For ZrSnTe (P4/nmm), we search for the pressure at which the density equals 7.96 g/cm³ within 0.01 g/cm³. All runs use PBEsol in the unnamed code. Runs are possible at 0, 0.3, 0.7 and 3 GPa, and at no other setting.

We begin with 0 GPa. The result is 7.90 g/cm³. The current result is too low. We use the fact that pressure raises the density and choose 0.3 GPa as the next setting. This run gives 7.92 g/cm³.

A linear estimate puts the target at about 0.90 GPa. The closest available setting is 0.7 GPa, which yields 7.96 g/cm³. With this run the target 7.96 g/cm³ is met within the tolerance. The search is complete after three runs.